The task is to pick, from 9 crystals with the rutile structure, one with a maximum instantaneous d-shell moment of 2.2 μB, allowing 0.1 μB either way. The maximum instantaneous d-shell moment of each candidate is calculated with PBEsol+DMFT in w2dynamics, one at a time. Keep in mind that a different method, r2SCAN, was used to relax the crystal structures before these calculations were done. The DMFT results are for the paramagnetic state at 600 K. The following table gives, for each candidate, the maximum lasting d-shell moment found in earlier calculations.

| candidate | max. lasting moment of a d shell (μB) |
|---|---|
| RuS2 | 0.1 |
| NbO2 | 0.2 |
| MoO2 | 1.6 |
| MoS2 | 0.2 |
| CoGe2 | 0.2 |
| CrBr2 | 4.0 |
| VS2 | 0.5 |
| TiSe2 | 0.0 |
| VO2 | 0.6 |

A useful guide here comes from earlier results for crystals with the rutile structure. In these, a larger maximum lasting d-shell moment is mostly found together with a larger maximum instantaneous d-shell moment, and we chose candidates accordingly. Our first choice is MoS2, with a calculated maximum instantaneous d-shell moment of 1.8 μB. That lies below the target, so we move to VO2, which has a larger maximum lasting d-shell moment of 0.6 μB. The calculation gives 1.6 μB. The result for VO2 moved away from the target, against the rule of thumb. So the maximum lasting d-shell moment is not all that counts, and we continue the search. We need to bring the value up, so the next crystal should have a larger maximum lasting d-shell moment. We pick MoO2 (1.6 μB) and get 2.1 μB. This crystal is therefore the one we set out to find, with 2.2 μB as the target, and no further candidates needed checking.